Which biaxial strain in the (001) plane gives Y2Ru2O7 (Fd-3m) the density we want

The question here is at which biaxial strain in the (001) plane the density of Y2Ru2O7 (Fd-3m) reaches 6.27 g/cm³, within 0.01 g/cm³. We answer it with MACE-MPA-0 calculations in MACE 0.3.16. Only a fixed set of settings is available for runs, namely -3, -2, -1 and 0 %.

Starting at 0 %, we get 6.05 g/cm³.
So far the result is too low. The physics helps here: stretching a crystal usually lowers its density. Following that, we go to -2 %, which gives 6.19 g/cm³.
A linear estimate from the last two runs gives about -3.1 %. The nearest setting we can use is -3 %, and it gives 6.27 g/cm³.
With that, the result is inside the tolerance and no further runs are needed.